## Searching films that contain aluminium for a target electron affinity

The goal is an electron affinity of 4.4 eV, within 0.1 eV, among 14 films that contain aluminium. We calculate candidates one by one with PBE in VASP 6.6.1. We start from the band gap of each candidate, which earlier calculations provide. These values appear in the table below.

| candidate | crystal structure | film | band gap (eV) |
|---|---|---|---|
| ScAl2GaN4(110) | P4mm | 6.4 Å | 0.9 |
| Al2PN(11-20) | P3m1 | 15.7 Å | 0.5 |
| YSc2AlN4(010) | C2/m | 6.4 Å | 1.0 |
| Al5GaN6(10-10) | P31m | 9.4 Å | 2.8 |
| AlIn4SbP4(010) | Cm | 8.4 Å | 1.3 |
| Al3Ga2As2P3(11-20) | R3m | 4.0 Å | 2.0 |
| Al3As2N(100) | I-4m2 | 3.8 Å | 1.0 |
| AlN(001) | rock salt | 8.1 Å | 3.3 |
| Sc4AlInN6(010) | Cmmm | 6.7 Å | 1.0 |
| AlGa2P3(11-20) | P3m1 | 9.7 Å | 1.0 |
| Al2GaP2N(100) | I-4m2 | 7.3 Å | 0.8 |
| Al2GaSb3(010) | Imm2 | 13.2 Å | 0.5 |
| Al2O3(11-20) | R-3 | 9.7 Å | 3.7 |
| Al2SbAs(100) | P-4m2 | 19.1 Å | 0.6 |

We choose candidates using a trend from earlier results for films that contain aluminium: where the band gap is larger, the electron affinity is mostly smaller. For Al2GaP2N(100), the first candidate, we get 4.1 eV. We need a higher result, so we take Al2PN(11-20), with a smaller band gap of 0.5 eV. The calculation gives 4.4 eV. This is the crystal we look for, and no further candidates are needed.